Finding the share of As replaced by P at which Ga2SbAs (P3m1) has the desired lattice parameter a

At what share of As replaced by P does the lattice parameter a of Ga2SbAs (P3m1) reach 4.22 Å, within 0.01 Å? This is determined by calculations with PBE in SIESTA 5.4.2. The runs are restricted to the settings 0, 33.3, 66.7 and 100 %. Intermediate values cannot be computed.

The search begins at 0 %, with a result of 4.25 Å. The first value, obtained at the extreme setting, exceeds the target. Only one side is left open, and the next run, with 33.3 %, gives 4.22 Å. This value meets the tolerance, and no further runs are needed.